We search 11 crystals that contain bismuth for an effective electron mass of 0.511 mₑ, within 0.020 mₑ, and calculate the effective electron mass for one candidate at a time with GLLB-SC in GPAW 26.7.0. For the geometry, we rely on a prior relaxation with r2SCAN+D3(BJ).

Earlier calculations supply the band gap for all candidates, and I list them here.

```
candidate	structure	band gap (eV)
Bi2O3	Fd-3m	5.001
BiSbTe3	C2/m	0.594
BiSb3S6	Cm	1.996
Bi4S4ICl3	Pm	3.003
Bi3SbTe5S	Cm	0.703
BiSb3Te6	Pm	0.650
BiSbS2I2	Pmn2_1	2.782
BiSb3Se6	Cm	0.451
Bi3SbTe6	Pm	0.798
BiSbS3	Cm	1.826
Bi2S3	C2/m	1.671
```

Among crystals that contain bismuth, a larger band gap mostly goes with a larger effective electron mass, according to earlier results. This guides which candidate I pick next.

The first candidate is BiSbTe3, and its effective electron mass is 0.118 mₑ. Since the last value is too low, the next candidate is Bi4S4ICl3, with a larger band gap of 3.003 eV. We obtain 0.514 mₑ. The result falls within the tolerance, so this is the crystal the search is after.